Using PBE in VASP, we calculate the density of states near the Fermi level of 8 films that contain nickel one by one until one reaches 0.68 states/eV per atom within 0.03 states/eV per atom. Earlier calculations give the following mean nearest-neighbour distance for the candidates:

```
candidate        crystal structure                    film  mean nearest-neighbour distance (Å)
MnNi(110)                   P4/mmm                   6.2 Å                               2.4785
Al3Ni2Cu2(001)                C2/m                  17.6 Å                               2.4657
NiIrSiGe(100)               Pmn2_1                   7.1 Å                               2.3379
Al2Fe3Ni5(110)                   –  9 Å, Al at the surface                               2.5031
NiPd2Pt2(100)                    –  8 Å, Ni at the surface                               2.6066
NiPtRu2(110)                  P4mm                   5.7 Å                               2.5630
NbNiSi(110)           half-Heusler                   4.0 Å                               2.3825
CoNi2Si6(10-10)              P-3m1                   6.6 Å                               2.3012
```

Among films that contain nickel, a larger mean nearest-neighbour distance has mostly gone with a higher density of states near the Fermi level in earlier results, and the choice follows this. The first candidate is Al3Ni2Cu2(001), with a density of states near the Fermi level of 0.39 states/eV per atom. This is too low, so next is a crystal with a larger mean nearest-neighbour distance: Al2Fe3Ni5(110), with 2.5031 Å. It gives 0.79 states/eV per atom. A straight line through the last two results puts the target at a mean nearest-neighbour distance of about 2.4928 Å. Of the remaining candidates, MnNi(110) comes nearest (2.4785 Å) and gives 0.70 states/eV per atom. MnNi(110) meets the target with 0.70 states/eV per atom, after three runs.